The aim of this search is to find the share of Zn replaced by Mg at which the band gap of Zn5CdTe6 (Cm) reaches 1.517 eV, within 0.050 eV. The question is answered with PBEsol calculations in VASP 6.6.1. Only the settings 0, 20, 60, 80 and 100 % are available for the runs.

As a starting point, a run at 80 % yields 1.745 eV. This is too high, and a single run does not show which way the setting should move, so a second run is made at 20 %. It gives 1.072 eV. A straight line through the last two results reaches the target at about 60 %. The nearest available setting is 60 %, which gives 1.524 eV. The value now agrees with the target of 1.517 eV within the tolerance, and the search is complete after three runs.